Tuning the minimum direct gap of GeO2 (rutile) by biaxial strain in the (001) plane

Calculations with HSE06@PBE in GPAW 26.7.0 were used to locate the biaxial strain in the (001) plane at which the minimum direct gap of GeO2 (rutile) came to 3.324 eV, within 0.020 eV. The crystal structures had been relaxed with PBEsol before these calculations. Only the settings -1.6, -0.8, 0, +0.8 and +1.6 % were available for the calculations.

At 0 %, the initial run resulted in 3.406 eV. The value so far was too high, so a second calculation was performed at +1.6 % to determine the direction. This gave 3.257 eV. A linear estimate from the last two runs placed the target near +0.88 %. The run at +0.8 %, the closest available setting, yielded 3.325 eV. The target of 3.324 eV was thus met within the tolerance, and no further runs were made.